At what thickness of a film with (001) faces does NaBr (rock salt) have a band gap of 5.28 eV, within 0.01 eV? Calculations with HSE06@PBE in GPAW 26.7.0 answer this. The crystal structures had been relaxed with PBE before these calculations. Calculations are available only at the following settings: 6, 9.1, 12.1 and 15.1 Å.

The first run, at 6 Å, gives 5.40 eV.

Too high a value at the very first setting, which lies at one end of the range, leaves settings on one side only. Of these, 9.1 Å is tried next and gives 5.31 eV.

Moving further in the same direction, to 15.1 Å, gives 5.26 eV.

With the target bracketed by 9.1 Å and 15.1 Å, a run at 12.1 Å follows and yields 5.28 eV.

Here the result is close enough to 5.28 eV to fall within the tolerance, which ends the search.